Using r2SCAN in the unnamed plane-wave code, we look for the biaxial strain in the (010) plane that brings the density of Ta7NbC2N2 (Pm) to 14.550 g/cm³, with a tolerance of 0.030 g/cm³. The available settings are limited to -3.6, -2.4, -1.2 and 0 %.

The first run, at 0 %, gives 14.338 g/cm³. Our current value is too low, and stretching a crystal usually lowers its density. The search therefore moves to -2.4 %, which gives 14.780 g/cm³. From a straight line through the previous two runs, the estimate is about -1.2 %. The next run is at -1.2 %, as near to it as we can get, giving 14.556 g/cm³. This is close enough to the target, and no further runs are needed.